Which of 11 crystals that contain tellurium comes to a density of states near the Fermi level of 0.401 states/eV per atom, within 0.010 states/eV per atom? Calculations with revTPSS in VASP, made one candidate at a time, answer this. Before these calculations, I relaxed the crystal structures with PBE+D3(BJ).

The following table gives the known mean atomic mass for every candidate.

```
candidate	structure	mean atomic mass (u)
HfTe2	CdI2 type	145
TaNbTe2S2	P-6m2	99
HfSnTe4	P-3m1	135
ReTeS	R3m	115
ZrSnTe4	P3m1	120
TaMoTe2S2	P-6m2	99
TaWTe2S2	P-6m2	114
MoSnTe2Se2	P3m1	105
TaSnTe2S2	P-6m2	103
LaLuTe6	Amm2	135
NiTe2	P6_3/mmc	105
```

The choice was guided by earlier results for crystals that contain tellurium, in which a higher mean atomic mass mostly came with a lower density of states near the Fermi level. A first calculation for TaWTe2S2 gave 0.604 states/eV per atom. The value was too high. LaLuTe6 has a higher mean atomic mass (135 u) and gave 0.232 states/eV per atom. From the last two results, a linear estimate pointed to a mean atomic mass of about 125 u. Among the remaining candidates, ZrSnTe4 was closest, with 120 u, and its result was 0.399 states/eV per atom. That places the crystal within the tolerance, and the search among the candidates ended there.